# Reaching a chosen uniaxial stress in GaN (zinc blende) by adjusting the strain along [110] under uniaxial stress

This work finds, by LDA calculations with GPAW, the strain along [110] under uniaxial stress for which the uniaxial stress of GaN (zinc blende) equals 3.22 GPa to within 0.40 GPa. Within this study, simulations are restricted to -1.6, -0.8, +0.8 and +1.6 %.

At -1.6 %, the initial calculation yields -4.67 GPa. Because more stretching needs more tensile stress, a result that is too low points to +0.8 % as the next setting. This run gives 2.22 GPa. Moving further in the same direction, we run at +1.6 % and obtain 4.36 GPa. No setting meets the tolerance. The target of 3.22 GPa lies between the results for the neighbouring settings +0.8 % and +1.6 %, yet neither is close enough. The closest is +0.8 %, with 2.22 GPa. A straight line between the two results reaches the target at about +1.17 %.